# A crystal with the wanted mean nearest-neighbour distance among crystals of four elements

The question is which of 12 crystals of four elements has a mean nearest-neighbour distance of 2.691 Å, within 0.030 Å. I calculate the mean nearest-neighbour distance with PET-OMat-S in UPET 0.3.1, one candidate at a time.

The mean atomic mass is known for all candidates, as listed below.

```
candidate	structure	mean atomic mass (u)
CaCrB2O6	R-3	20.97
Ga4SbAs2P	Pm	72.68
Hf2Ti2NbN5	Cm	61.57
Al4Fe2CoNi	P4/mmm	42.16
LiNiSeS	P3m1	44.17
Hf3Ta3Al6C10	P-3m1	61.83
MgSnTeC	R3m	70.66
Mn3Co3Ni2N2	Pmmm	48.70
SmCuBiO4	I4mm	69.55
BiSbTe2Se	Cm	132.98
NiCuAgSn	F-43m	87.20
MgCdNF	P3m1	42.43
```

Earlier results for crystals of four elements show that those with a higher mean atomic mass mostly have a larger mean nearest-neighbour distance, and I use that to guide the choice.

The first candidate is Hf2Ti2NbN5, with a mean nearest-neighbour distance of 2.162 Å. That is too low, so I take a crystal with a higher mean atomic mass next: Ga4SbAs2P, whose mean atomic mass is 72.68 u. It gives 2.471 Å. The linear estimate from the last two results points to a mean atomic mass of about 80.59 u. NiCuAgSn is nearest among those left, with 87.20 u, and comes out at 2.709 Å. That is within the tolerance, so this is the crystal the search was for.